At what biaxial strain in the (001) plane does the density of AlInSbAs (Pmm2) come to 4.689 g/cm³, give or take 0.008 g/cm³? This search answers the question with PBE calculations run in VASP 6.6.1. Runs are available at -1.2, 0, +1.2 and +2.4 % and at no other settings.

We begin at 0 % and obtain 4.738 g/cm³.

The value obtained so far is too high. Since stretching a crystal usually lowers its density, the next run uses +2.4 %, which gives 4.632 g/cm³.

Drawing a straight line through the last two points puts the target near +1.1 %. We run the closest available setting, +1.2 %, and obtain 4.684 g/cm³.

With this result inside the tolerance, we stop after three runs.